Target: a band gap of 4.286 eV ± 0.010 eV for ZrHfO4 (Pc). Setting varied: biaxial strain in the (001) plane. Method: r2SCAN in VASP. Runs are available only at -1.6, -0.8, 0, +0.8 and +1.6 %.

Run 1 at 0 %: 4.436 eV. Too high, but one run gives no direction. A second run at -1.6 % yields 4.569 eV. A straight line through the last two runs reaches the target at about +1.80 %. The nearest available setting, +1.6 %, gives 4.284 eV. The search is complete after three runs, since this value is within the tolerance.